This search looks for a crystal among 9 crystals with the cubic perovskite structure whose shear modulus comes to 94.18 GPa, to within 4.00 GPa. Each is calculated in turn with rev-vdW-DF2 in CP2K.

Mean nearest-neighbour distance of the candidates, from earlier calculations:

```
candidate  mean nearest-neighbour distance (Å)
SrTaO3                                    2.18
CsCdBr3                                   3.01
RbCdBr3                                   2.99
CaGeO3                                    2.05
SrHfO3                                    2.22
SrZrO3                                    2.26
BaGeO3                                    2.16
SrSnO3                                    2.23
SrGeO3                                    2.09
```

For crystals with the cubic perovskite structure, a larger mean nearest-neighbour distance has mostly gone with a lower shear modulus in earlier results. That trend steers the selection.

Starting with SrGeO3, the shear modulus comes out as 118.41 GPa. The result is above target, so SrZrO3, with a larger mean nearest-neighbour distance of 2.26 Å, is next. It gives 94.92 GPa. This crystal is the one the search was looking for.